Runs with LDA in SIESTA are used to find the biaxial strain in the (001) plane at which the in-plane stress of RuSi (P2_13) equals -5.32 GPa within 0.50 GPa. Calculations are available only at the following settings: -1.5, -0.75, +0.75 and +1.5 %.

A first calculation at -0.75 % yields -2.58 GPa.

The value so far is too high. Since more stretching needs more tensile stress, the next run moves to -1.5 %, which gives -5.37 GPa.

That falls within the tolerance, which ends the search. It took two runs in total.

An interpolation between the runs gives about -1.487 % for exactly -5.32 GPa.